The question is which of 16 crystals of space group Pmm2 has a maximum zone-centre phonon frequency without LO shift of 550.99 cm⁻¹, within 20.00 cm⁻¹. The maximum zone-centre phonon frequency without LO shift is calculated with MACE-MPA-0 in MACE 0.3.16, one candidate at a time. The candidates are listed below together with their known mean atomic masses.

| candidate | mean atomic mass (u) |
|---|---|
| Ni12Sn3Sb | 73.9 |
| Ni3Ir | 92.1 |
| HfTa3W2N6 | 97.8 |
| ZrTi2NbSi8 | 42.0 |
| WMoN2 | 77.0 |
| CoIrAsP | 89.3 |
| HfTi2NbN4 | 52.9 |
| TaNb3Sb4 | 118.3 |
| Ca2SnPbO6 | 50.2 |
| Ti2Al6Co2NiCu | 41.5 |
| SrZr2SnO6 | 48.5 |
| ZrCrCu6 | 65.6 |
| VWCN | 65.2 |
| AlGaSbAs | 73.3 |
| NbPt2Mo | 144.8 |
| Ti2AlAuO6 | 41.6 |

In earlier results for crystals of space group Pmm2, the maximum zone-centre phonon frequency without LO shift mostly falls as the mean atomic mass rises, and this relation guided which candidate came next.

The first candidate is Ca2SnPbO6, whose maximum zone-centre phonon frequency without LO shift comes out as 635.91 cm⁻¹. This is too high, so a crystal with a higher mean atomic mass is taken next: VWCN, with a mean atomic mass of 65.2 u. It gives 489.39 cm⁻¹. From the last two results, a linear estimate points to a mean atomic mass of about 58.9 u. Among the crystals not yet calculated, HfTi2NbN4 lies nearest, at 52.9 u, and gives 549.05 cm⁻¹. This crystal is therefore the one that was sought, and the search ended there.